Here the question is which of 14 crystals that contain cadmium reaches a maximum zone-centre phonon frequency without LO shift of 291.14 cm⁻¹, within 9.00 cm⁻¹. We answer it by calculating one candidate after another with PBE in VASP 6.6.1. The table below lists the mean atomic mass of each candidate, which is already known.

| candidate | mean atomic mass (u) |
|---|---|
| CdO (rock salt) | 64.2 |
| Cd2SeS (P4/mmm) | 84.0 |
| ZrCd3 (Cu3Au type) | 107.1 |
| CdTe (P6_422) | 120.0 |
| Cd4SeS3 (R3m) | 78.1 |
| CaCdF4 (Pmmn) | 38.1 |
| CdPbSeS (R3m) | 107.7 |
| MgCd2HgS4 (Amm2) | 72.2 |
| HgCdSe2 (Pmn2_1) | 117.7 |
| CdPbTeSe (Pmm2) | 131.5 |
| Mg4CdS5 (R3m) | 37.0 |
| Cd2AsF (P-6m2) | 79.7 |
| CdSnSb2 (R3m) | 118.7 |
| ZnCd3Te4 (P3m1) | 114.1 |

For crystals that contain cadmium, earlier results link a higher mean atomic mass to a lower maximum zone-centre phonon frequency without LO shift in most cases, and the search relies on this link. The search starts with MgCd2HgS4, whose maximum zone-centre phonon frequency without LO shift comes out at 309.51 cm⁻¹. Too high, so we pick a crystal with a higher mean atomic mass. The choice is Cd2AsF, at 79.7 u, which gives 230.88 cm⁻¹. The last two results, joined by a straight line, reach the target at a mean atomic mass of about 74.0 u. Next comes Cd4SeS3, the closest left at 78.1 u, which gives 278.59 cm⁻¹. After three runs, the search ends without a match. The results so far and the guiding rule place the wanted crystal at a mean atomic mass between 72.2 u and 78.1 u, yet none of the untried candidates falls in that range. The closest result belongs to Cd4SeS3, at 278.59 cm⁻¹.